The aim was to find the shear strain between [001] and [010] at which Si8GeSnC10 (Pm) has a band gap of 1.969 eV, to within 0.007 eV, using GLLB-SC calculations in GPAW. Each structure was first relaxed with PBEsol, and these calculations started from the result. The available runs are restricted to 0, +1.8, +3.6 and +5.4 %, and intermediate settings were not computed.

A first calculation at 0 % yields 2.045 eV.

With the first run at an extreme setting giving too high a value, there was only one way to go, and +3.6 % was run next, giving 1.972 eV. The target, 1.969 eV, is thus reached within the tolerance after two runs, and the search ends.